## Finding a crystal with a chosen minimum direct gap among crystals that contain germanium

This section searches 9 crystals that contain germanium for a minimum direct gap of 2.507 eV within 0.080 eV. Each candidate is calculated in turn with rev-vdW-DF2 in CP2K. Earlier calculations give the volume per atom of each candidate, as the following table lists.

| candidate | structure | volume per atom (Å³) |
|---|---|---|
| GeSn3O4 | C2/m | 18.29 |
| GeBi3SbS7 | P3m1 | 25.06 |
| SiGeO4 | Cmmm | 8.79 |
| TiGeO3 | R-3 | 14.25 |
| TiGeO4 | I-4m2 | 11.35 |
| GeTe | Pnma | 28.59 |
| ScGe2SbTe5 | P3m1 | 30.18 |
| ScGeBiTe4 | R3m | 31.46 |
| Ti3GeO8 | Cmmm | 10.35 |

For crystals that contain germanium, earlier results link a larger volume per atom to a mostly smaller minimum direct gap, and the search relies on this link.

We calculate GeSn3O4 first and obtain 1.963 eV. Since the result is too low, the next candidate has a smaller volume per atom. We choose TiGeO4 (11.35 Å³) and obtain 2.556 eV. This crystal is the one the search looks for, so it ends here.